### Biaxial strain in the (010) plane and the volume per atom of Ga5SbAs4 (Imm2)

The question here is at which biaxial strain in the (010) plane the volume per atom of Ga5SbAs4 (Imm2) comes within 0.010 Å³ of 25.058 Å³. I answered it with CHGNet 0.3.0 calculations in the chgnet package. Calculations are possible at 0, +0.5, +1 and +1.5 % only, and at no other setting.

A first calculation at 0 % gives 24.935 Å³.

So far the value is too low. Since stretching a crystal usually gives it more volume, I moved to +1 %, which gives 25.063 Å³.

This is within the tolerance, so I ended the search here.